Number of layers required for a target electron affinity in WS2 (P6_3/mmc)

At which number of layers does the electron affinity of WS2 (P6_3/mmc) reach 4.14 eV, within 0.01 eV? This is answered with rev-vdW-DF2 calculations in VASP. Runs are available only at 1, 2, 3 and 4 layers.

Run 1 at 4 layers yields 4.26 eV.

Run one sat at the edge of the available settings and came out too high. With one side left to search, 2 layers is next. Result: 4.14 eV.

The target is 4.14 eV, and this result is within tolerance. The search ends after two runs.